For ZrZnH6 (R-3m), the question is which pressure gives a lattice parameter c of 15.9675 Å within 0.0500 Å. Each run is a PET-OMAD-S calculation in UPET. The answer is limited to the computed settings, which are 0, 5, 10 and 20 GPa.

Starting at 0 GPa, the run gives 16.9382 Å. The value so far is too high. Since pressure usually shortens the lattice parameters, the next run uses 5 GPa, which gives 16.6363 Å. By linear estimate from the last two runs, the target lies near 16.1 GPa. The run at 20 GPa, the closest setting available, gives 15.9484 Å. This value is close enough to 15.9675 Å, so no further runs are needed. Total: three runs.